We have 12 crystals that contain indium and want the one with a band gap of 0.73 eV, allowing 0.08 eV. The band gap is calculated with LAK in VASP for one candidate at a time. The structures used here come from an earlier relaxation with PBEsol.

For every candidate, the mean atomic mass is known in advance. Here are the values:

| candidate | structure | mean atomic mass (u) |
|---|---|---|
| VInSi2O8 | I-4m2 | 29.2 |
| AlIn2Sb2P | Imm2 | 88.5 |
| InAgTeS | I2_12_12_1 | 95.6 |
| In2O3 | R-3c | 55.5 |
| GaInO3 | Cm | 46.5 |
| Sr2Zn4InTl | R-3m | 94.5 |
| InSi2PO8 | I-4m2 | 27.5 |
| In3Sb2As | P3m1 | 110.5 |
| YInPt2P | P4/nmm | 125.0 |
| ZrInCdNi2 | Cmmm | 87.2 |
| In4As3P | R3m | 89.4 |
| InTlPt10AsP | Pmm2 | 169.7 |

To choose the next candidate, we use a trend seen in earlier results for crystals that contain indium: those with a higher mean atomic mass mostly have a smaller band gap.

First we calculate In2O3 and obtain 2.08 eV.

Too high. Next is In3Sb2As, whose mean atomic mass is higher, at 110.5 u. Its result is 0.00 eV.

A linear estimate gives a mean atomic mass of about 91.2 u for the target. The nearest remaining candidate is In4As3P (89.4 u), which gives 0.78 eV.

That is close enough: In4As3P gives 0.78 eV. The search is finished after three runs.